How the uniaxial strain along x sets the volume per atom of TiAl (P4/mmm)

At what uniaxial strain along x does the volume per atom of TiAl (P4/mmm) reach 15.94 Å³, to within 0.03 Å³? Calculations with PBEsol in the unnamed plane-wave code answer the question. Any answer has to come from a short list, since runs are available at -3, -2.5, -2, -1.5, -1, -0.5, 0, +0.5, +1, +1.5, +2, +2.5 and +3 % and nowhere in between.

The first run, at 0 %, gives 15.79 Å³. So far the value is too low. Since stretching a crystal usually gives it more volume, the next setting to try is +2 %, which gives 16.10 Å³. The linear estimate from the two latest runs is about +0.97 %. Running at +1 %, the nearest possible setting, gives 15.95 Å³. The result is within the tolerance, so the search finishes after three runs.